This exercise finds the share of O replaced by S giving WO3 (ReO3 type) a density of 5.01 g/cm³, within 0.10 g/cm³. All runs are PBEsol calculations in VASP 6.6.1. The choice of settings is limited to 0, 33.3, 66.7, 83.3 and 100 %.

The search begins at 100 %, with a result of 4.66 g/cm³.

The first result, taken at an end of the range, was too low. This leaves only one direction open. Running with 83.3 % gives 4.98 g/cm³.

The deviation from the target of 5.01 g/cm³ is within the tolerance, so no further runs are needed.